### Tuning the lattice parameter a of TiNbPb2O6 (P4/mmm) through the pressure

Using SevenNet-0 in SevenNet, we determine the pressure at which TiNbPb2O6 (P4/mmm) attains a lattice parameter a of 5.60 Å, to within 0.01 Å. We compute this quantity only at 0, 5, 10, 15 and 20 GPa.

The search begins at 0 GPa, which yields 5.71 Å. Because pressure usually shortens the lattice parameters and the present value is too high, we choose 5 GPa as the next setting. It gives 5.66 Å. From a linear estimate, the target lies at about 11.0 GPa. The nearest setting we can use is 10 GPa, and it yields 5.61 Å. The result meets the tolerance, and no further runs are needed.